## AlAgS2 (I-42d): adjusting the biaxial strain in the (100) plane to reach a given strain normal to the plane

We want to know the biaxial strain in the (100) plane for which the strain normal to the plane of AlAgS2 (I-42d) comes to 2.60 % within 0.30 %. Calculations with AM05, carried out in VASP 6.6.1, will tell us. For this task, the runs have been set up at -2, -1, +1 and +2 % and at no other settings.

We begin with a run at -1 %, which gives 1.32 %. Since the value is too low and a crystal that is stretched in a plane usually gets thinner across it, there is no need to test settings on the other side. The next run, at -2 %, produces 2.64 %. Since the value now falls within the tolerance, no further runs are needed, and the search finishes after two runs. An interpolation between the runs places the exact value of 2.60 % at about -1.97 %.